Among 13 crystals that contain hafnium, we look for one whose formation energy is -0.375 eV/atom, to within 0.070 eV/atom. Each candidate is calculated separately with PBEsol, using Quantum ESPRESSO 7.5. The following table gives the volume per atom for each candidate, as obtained in earlier calculations.

| candidate | volume per atom (Å³) |
|---|---|
| HfTi2MoN4 (P4/mmm) | 10.065 |
| HfTiZnPd (P4/mmm) | 16.277 |
| Hf2Hg (I4/mmm) | 20.997 |
| HfNb (CsCl type) | 19.162 |
| Hf2WMoO10 (Pm) | 12.774 |
| Hf4Ti4C5 (C2/m) | 13.469 |
| HfTi3H8 (I4/mmm) | 7.363 |
| ZrHfTi2Nb2N6 (P3m1) | 10.460 |
| Hf3Ti3Al2Au (Amm2) | 18.437 |
| Hf2TiB6 (R-3m) | 9.348 |
| Zr3HfN4 (Cmmm) | 11.687 |
| Zr3HfSi4 (Pm) | 17.130 |
| HfNb3N4 (Pm-3m) | 10.707 |

To choose among the candidates, we use a trend seen in earlier results for crystals that contain hafnium: those with a larger volume per atom mostly show a higher formation energy.

Our starting candidate is Hf4Ti4C5. Its formation energy turns out to be -0.797 eV/atom.

We are below the target, and a crystal with a larger volume per atom comes next: HfTiZnPd, at 16.277 Å³. Its result is -0.391 eV/atom.

This crystal is the one we were looking for, so the search ends here.